Calculations with PBEsol in VASP 6.6.1 are used to determine the biaxial strain in the (001) plane at which the strain normal to the plane of NaInI2O6 (Pc) comes to 1.11 %, within a tolerance of 0.10 %. The calculations, however, can only be carried out at -1.5, -0.75, +0.75 and +1.5 %, and at no other settings.

At +0.75 %, the initial run gives a value of -0.72 %.

The result up to this point is too low. It is known that a crystal that is stretched in a plane usually gets thinner across it, so the setting has to be shifted accordingly, and with -1.5 % the calculation gives 1.11 %.

With this result inside the tolerance, the search stops, having taken two runs in total.